This section determines the share of Ga replaced by Al that gives Ga5InN6 (Cm) a formation energy of -1.213 eV/atom, within 0.040 eV/atom, from PET-MAD-S 1.6 calculations in UPET 0.3.1. The available settings are limited to 0, 20, 60, 80 and 100 %.

We start at 20 % and obtain -0.708 eV/atom. Since one run alone does not reveal the direction and the value is too high, we try 0 % next and obtain -0.555 eV/atom.

A straight line through the last two runs reaches the target at about 86 %. The nearest available setting is 80 %, which gives -1.200 eV/atom. This value is within the tolerance, which ends the search.